We search 14 crystals that contain silicon for one with a minimum direct gap of 1.64 eV, within 0.10 eV, and calculate each candidate in turn with PBEsol in GPAW 26.7.0. We take the structures from an earlier relaxation with PBE.

Below, each candidate comes with its known mean atomic mass.

| candidate | structure | mean atomic mass (u) |
|---|---|---|
| Si3GeO8 | C2 | 24 |
| Si2GeN4 | Pm | 26 |
| TiSiO4 | R-3m | 23 |
| YNbSi2O8 | I-4m2 | 30 |
| TaSi2BiO8 | I-4m2 | 48 |
| OsSi | P2_13 | 109 |
| TiSi2SnO8 | Immm | 29 |
| SiSn | zinc blende | 73 |
| Si2GeCO8 | P3 | 22 |
| ScGaSi2O7 | C2 | 26 |
| HfSiO4 | P-3m1 | 45 |
| Si3GeO8 | Cmmm | 24 |
| SiSnCO6 | P2 | 28 |
| Si7Ge | I-42m | 34 |

The choice of candidates follows earlier results for crystals that contain silicon, in which those with a higher mean atomic mass mostly show a smaller minimum direct gap.

First comes HfSiO4, with a result of 3.98 eV. This is too high, so we move to a crystal with a higher mean atomic mass: SiSn, with 73 u. It gives 0.36 eV. The result is too low. Next comes TaSi2BiO8, whose mean atomic mass is lower at 48 u, and it yields 1.62 eV. This is the crystal we look for, and no further candidates are needed.